For GaAl3N4 (P3m1), we look for the pressure that brings the band gap to 3.294 eV, allowing a deviation of 0.008 eV, and we do so by running PBE calculations in VASP. We should keep in mind that runs are possible only at 0, 1.5, 3 and 4.5 GPa.

At 0 GPa, the first calculation gives a value of 3.130 eV. The first run was made at one end of the range of settings, and its value came out too low. Only settings on one side of it are left to try, so we turn next to 3 GPa, which gives 3.239 eV. By a linear estimate from the last two runs, the target should lie at about 4.5 GPa. The run at 4.5 GPa, the nearest setting available, gives 3.291 eV. This meets the target of 3.294 eV within the tolerance, which brings the search to an end.

To summarise the procedure, the table lists every run described so far, in the sequence in which it was performed.

| pressure (GPa) | band gap (eV) |
|---|---|
| 0 | 3.130 |
| 3 | 3.239 |
| 4.5 | 3.291 |